Among 14 crystals that contain carbon, a crystal with a longitudinal speed of sound of 7.25 km/s, within 0.10 km/s, was sought. The longitudinal speed of sound was calculated for one candidate at a time with MACE-MPA-0 in MACE 0.3.16. Each candidate is listed below with its mean atomic mass, which was available before the search.

```
candidate          mean atomic mass (u)
Zr2Ta3C2N3 (I4mm)                  79.1
NbVC2 (P4/mmm)                     42.0
Sc3InC (Pm-3m)                     52.3
Nb3WC2N2 (Pm)                      64.3
VWCN (P3m1)                        65.2
Ta3Nb3C4N2 (Pm)                    74.8
Nb4CN3 (Cm)                        53.2
CrMoC2 (P4/mmm)                    43.0
TiNbCN (P4mm)                      41.7
Nb6AlSiC4 (P-6m2)                  55.0
Ti3AuC (Pm-3m)                     70.5
Hf5CO4 (R-3m)                      96.8
TaNb3C4 (R-3m)                     63.5
NbVC (P4/nmm)                      52.0
```

Within crystals that contain carbon, earlier results link a higher mean atomic mass to a lower longitudinal speed of sound in most cases. The candidates were chosen on this basis.

The first candidate is TiNbCN, with a longitudinal speed of sound of 8.65 km/s. The result is too high. The next candidate, TaNb3C4, has a higher mean atomic mass (63.5 u) and gives 8.01 km/s. To lower the result, a candidate with a higher mean atomic mass was selected: Ti3AuC, with 70.5 u. It gives 5.80 km/s. A straight line through the last two results puts the target at a mean atomic mass of about 65.9 u. Of the remaining candidates, VWCN (65.2 u) comes nearest and gives 6.82 km/s. Connecting the last two results by a straight line gives a mean atomic mass of about 63.0 u for the target. The next candidate, Nb3WC2N2 (64.3 u), gives 7.16 km/s. With this result within the tolerance, the search is complete. It required five runs.